Searching crystals that contain nitrogen for a given band gap

Which of these 11 crystals that contain nitrogen reaches a band gap of 3.38 eV, within 0.10 eV? We find out by running GLLB-SC in GPAW on one candidate after another. The structures used here had already been relaxed with PBEsol. The table below gives the mean atomic mass of each candidate, which is known beforehand.

```
candidate       structure  mean atomic mass (u)
ScN           zinc blende                    29
Ba2C2S2IN2Cl           Pm                    55
ZrSi2GeSn2N8           Pm                    41
Ga2AsN                 Cm                    57
SiGe5N8             F-43m                    36
Hf2SiN4               R3m                    63
Ca3BiN              Pm-3m                    69
AlGa2N3              P3m1                    35
Al2GaInN4           P-42m                    37
As2PN5                 Cm                    31
Zr3Ge3N8             R-3m                    43
```

The choice is guided by earlier results for crystals that contain nitrogen, in which those with a higher mean atomic mass mostly have a smaller band gap.

First up is Zr3Ge3N8, with a band gap of 2.77 eV. Below the target, so we choose SiGe5N8, whose mean atomic mass of 36 u is lower, and obtain 3.77 eV. Since the result is above the target, we pick ZrSi2GeSn2N8, with a higher mean atomic mass of 41 u. Result: 2.85 eV. By a linear estimate, the target should sit at a mean atomic mass near 38 u. So we try Al2GaInN4, whose mean atomic mass of 37 u is closest, and obtain 3.32 eV. So this is the crystal we wanted, and the search ends here.